This search looks for the pressure giving LaAl2 (cubic Laves) a maximum zone-centre phonon frequency without LO shift of 321 cm⁻¹, with a tolerance of 3 cm⁻¹. Each run is a PET-OMAD-S calculation in UPET 0.3.1. Runs can only be done at 0, 1.5, 3, 4.5 and 6 GPa. Nothing in between is available.

Starting at 4.5 GPa, the result is 349 cm⁻¹.

The value is above the target. With only one point the direction is unknown, so we try 6 GPa, which gives 362 cm⁻¹.

The last two runs, joined by a straight line, point to roughly 1.3 GPa. Running at 1.5 GPa, the nearest available, gives 321 cm⁻¹.

That is near enough to 321 cm⁻¹. Search finished after three runs.

All runs so far, in the order they were made:

| pressure (GPa) | max. phonon at Γ, no LO shift (cm⁻¹) |
|---|---|
| 4.5 | 349 |
| 6 | 362 |
| 1.5 | 321 |